**Search among crystals of space group P-4m2 for a crystal with a set maximum zone-centre phonon frequency without LO shift**

Among 9 crystals of space group P-4m2, a crystal with a maximum zone-centre phonon frequency without LO shift of 607 cm⁻¹, within 20 cm⁻¹, is sought. Candidates are calculated one after the other with LDA in Quantum ESPRESSO.

Earlier calculations provide the bulk modulus of every candidate, as shown below.

```
candidate   bulk modulus (GPa)
ZnCd2HgTe4               49.23
ScInN2                  151.24
Al2PN                   130.16
GaBP2                   123.55
Al2AsP                   82.65
ZnCd2HgS4                71.96
InBN2                   233.44
B2PN                    241.85
ZrNbO4                  225.05
```

For crystals of space group P-4m2, it is known from earlier results that a higher bulk modulus mostly goes with a higher maximum zone-centre phonon frequency without LO shift. Candidates are chosen with this in mind.

A first calculation was made for Al2AsP, giving 420 cm⁻¹.

The value is too low. The search moves to a higher bulk modulus. For Al2PN, with 130.16 GPa, the result is 546 cm⁻¹.

From a straight line through the last two points, the target is expected at a bulk modulus of about 153.16 GPa. The run was made for ScInN2, whose bulk modulus of 151.24 GPa is closest, giving 604 cm⁻¹.

With this result, the crystal sought is identified, and the search is stopped.